## Choice of pressure for a target product of resistivity and mean free path of K (bcc)

For K (bcc), the pressure giving a product of resistivity and mean free path of 21.999 ×10⁻¹⁶ Ω m² (within 0.300 ×10⁻¹⁶ Ω m²) is determined by PBE calculations in GPAW 26.7.0. The available settings are limited to 0, 1, 2, 3 and 4 GPa.

Starting at 2 GPa, the result is 18.211 ×10⁻¹⁶ Ω m². This lies below the target. To find the direction, a second run is made at 1 GPa, which gives 19.547 ×10⁻¹⁶ Ω m².

By linear estimate from the last two runs, the target lies at about -0.8 GPa. The run at 0 GPa, the nearest setting available, gives 21.890 ×10⁻¹⁶ Ω m². The run at 0 GPa gives 21.890 ×10⁻¹⁶ Ω m² and meets the target of 21.999 ×10⁻¹⁶ Ω m², after three runs.